## Tuning the minimum direct gap of AlIn2P3 (P3m1) by biaxial strain in the (11-20) plane

Goal: the biaxial strain in the (11-20) plane at which the minimum direct gap of AlIn2P3 (P3m1) reaches 0.63 eV, within 0.03 eV. Calculations use LDA in ABINIT. Relaxation of the structures preceded these runs and used PBE. The choice is limited to -1, 0, +1 and +2 %. Runs at other settings are not possible.

The first run is at +1 %. It gives 0.69 eV.

Above target. With one point the trend is unknown, so -1 % is tried next. Result: 0.89 eV.

The last two points on a straight line give about +1.6 % for the target. The run goes to +2 %, the nearest option, and gives 0.53 eV.

The search ends without a match. Settings +1 % and +2 % bracket the target of 0.63 eV. Neither is close enough. +1 % comes closest, with 0.69 eV. Interpolating between the two gives about +1.4 %.

All runs are listed below in the order they were made.

| strain (%) | minimum direct gap (eV) |
|---|---|
| 1 | 0.69 |
| -1 | 0.89 |
| 2 | 0.53 |